Si5Ge (P2/m): volume per atom against pressure

Goal: the pressure where Si5Ge (P2/m)'s volume per atom comes to 20.14 Å³, within 0.04 Å³. Calculations are done with Tersoff in LAMMPS. Runs are possible only at 0, 1, 2 and 3 GPa.

The calculation at 0 GPa comes first. It gives 20.44 Å³. The value so far is too high. We know that pressure lowers the volume per atom. So the next setting is 2 GPa. It gives 20.02 Å³. A straight line through the last two runs reaches the target at about 1.4 GPa. The nearest available setting is 1 GPa. It gives 20.22 Å³. The search ends without a match. 20.14 Å³ falls between the results of the neighbouring settings 1 GPa and 2 GPa, but neither is within the tolerance. The closest is 1 GPa, at 20.22 Å³. Interpolating in a straight line gives about 1.4 GPa.